**Screening crystals that contain germanium for a target formation energy**

Calculations with MACE-MPA-0 in MACE, one candidate at a time, look for a formation energy of -0.86 eV/atom within 0.09 eV/atom among 9 crystals that contain germanium.

From previous calculations, the candidates have the following mean nearest-neighbour distances:

| candidate | structure | mean nearest-neighbour distance (Å) |
|---|---|---|
| ZnGeCl6 | R-3 | 2.37 |
| Ge4Te2SeS | C2/m | 2.82 |
| Nb4Co4SiGe3 | P-43m | 2.47 |
| NbMo2Si5Ge | Cm | 2.61 |
| HfGeO4 | I4_1/a | 1.85 |
| ZrHfGe2O8 | C2/m | 1.96 |
| Sc2ZnGeO6 | I4/m | 1.93 |
| Zr2HfGe2O10 | R-3m | 2.10 |
| Ca2CdGeO5 | Pmm2 | 2.00 |

The search is guided by earlier results for crystals that contain germanium: where the mean nearest-neighbour distance is larger, the formation energy is mostly higher as well.

The first candidate, Zr2HfGe2O10, gives -2.58 eV/atom. Below the target, so a larger mean nearest-neighbour distance is tried next. NbMo2Si5Ge, at 2.61 Å, gives -0.43 eV/atom. A straight line through the last two results gives a mean nearest-neighbour distance of about 2.51 Å. The nearest candidate left, Nb4Co4SiGe3 with 2.47 Å, gives -0.43 eV/atom. Above the target, so a smaller mean nearest-neighbour distance is tried next. ZnGeCl6, at 2.37 Å, gives -0.88 eV/atom. Done after four runs: ZnGeCl6 reaches -0.88 eV/atom.